### Search over biaxial strain in the (0001) plane for a target band gap of Ge3N4 (P6_3/m)

At which biaxial strain in the (0001) plane does the band gap of Ge3N4 (P6_3/m) reach 3.02 eV, within 0.02 eV? Calculations with HSE06@PBE in GPAW are used to find it. Structure relaxation was done separately, with PBE, before these calculations. Only the settings -1, -0.5, 0, +0.5 and +1 % are available for runs.

The search begins at −0.5 %, which gives 3.25 eV.

This is above the target. One run does not show which way to go, so a second run is made at +0.5 %. It gives 3.02 eV.

This matches the target within tolerance. Two runs in total.